## Finding the strain along [010] under uniaxial stress that gives LiSiNO (Pca2_1) a chosen minimum direct gap

At which strain along [010] under uniaxial stress does the minimum direct gap of LiSiNO (Pca2_1) reach 5.74 eV, within 0.01 eV? We answer this with calculations using vdW-DF-C09 in SIESTA. For this question, the set of allowed settings is fixed: -3.6, -2.4, -1.2 and 0 %.

We start at 0 %. The result is 5.59 eV. The result of the first run, made at the edge of the range of settings, was below the target. This leaves settings on one side only. Of these, -1.2 % is run next, with the result 5.66 eV.

A linear estimate from the last two runs puts the target near -2.6 %. We use the closest available setting, -2.4 %. It gives 5.74 eV. This is within the tolerance, so the search ends.